### Mg4Zn3O7 (R3m): pressure required for a target volume per atom

Question: at which pressure does the volume per atom of Mg4Zn3O7 (R3m) reach 9.772 Å³, within 0.020 Å³? Answered by calculations with PBE in VASP. Runs can be set up at 0, 2, 4 and 8 GPa. Intermediate settings are not possible.

The first calculation, at 0 GPa, yields 9.849 Å³. Current value: too high. Since pressure lowers the volume per atom, the next setting is 4 GPa. Result: 9.614 Å³. The last two runs, joined by a straight line, put the target near 1.3 GPa. At 2 GPa, the nearest setting, the result is 9.728 Å³. 0 GPa and 2 GPa are adjacent settings. The target 9.772 Å³ lies between their results, but neither is within tolerance. Closest: 2 GPa, with 9.728 Å³. Linear interpolation between the two reaches the target at about 1.3 GPa.